### Tuning the transverse strain of InMo3Se3 (P6_3/m) by strain along [11-20] under uniaxial stress

The aim is to find the strain along [11-20] under uniaxial stress at which the transverse strain of InMo3Se3 (P6_3/m) reaches -0.842 %, within 0.090 %. This is determined from PBE calculations in GPAW. No runs can be made at settings other than -3, -1.5, +1.5 and +3 %.

The initial run is at -3 %. It gives 0.899 %. The value so far is too high. Since a crystal that is stretched in one direction usually shrinks across it, the next setting is -1.5 %, which gives 0.431 %. The linear estimate from the last two runs is about +2.6 %. The closest setting that can be run is +3 %, and it gives -0.849 %. The result lies close enough to the target of -0.842 %, so no further run is needed.